### Finding the right biaxial strain in the (111) plane for the maximum zone-centre phonon frequency without LO shift of Cd4Te3Se (P-43m)

The aim was a maximum zone-centre phonon frequency without LO shift of 174.7 cm⁻¹ for Cd4Te3Se (P-43m), within 1.0 cm⁻¹, by adjusting the biaxial strain in the (111) plane. All runs were PBE+D3(BJ) calculations in CP2K 2026.2. The calculations can only be run at -3, -1.5, 0, +1.5 and +3 %.

The first run, at 0 %, gave 168.1 cm⁻¹. Too low, then, though from one point there's no telling which way to go. I therefore did a second run at -3 %, which came out at 182.7 cm⁻¹. Fitting a straight line to the last two runs points to about -1.4 %. The run at -1.5 %, as close to that as the settings allow, gave 175.1 cm⁻¹. That falls within the tolerance, so no further runs were needed.